# Strain along [100] under uniaxial stress as a control parameter for the minimum direct gap of Ta2O5 (Cmmm)

The aim here is to find the strain along [100] under uniaxial stress at which the minimum direct gap of Ta2O5 (Cmmm) equals 2.89 eV to within 0.01 eV. The calculations use PBE as implemented in VASP 6.6.1. Calculations are available only at -3, -1.5, 0, +1.5 and +3 %.

At 0 %, the starting point, the value is 2.78 eV. Since the result is too low and its dependence on the setting is not yet known, a second run follows at +1.5 %. It yields 2.73 eV. A linear estimate from the last two runs places the target near -3.3 %. The closest setting that can be used is -3 %, and it yields 2.89 eV. With this result inside the tolerance, the search is complete.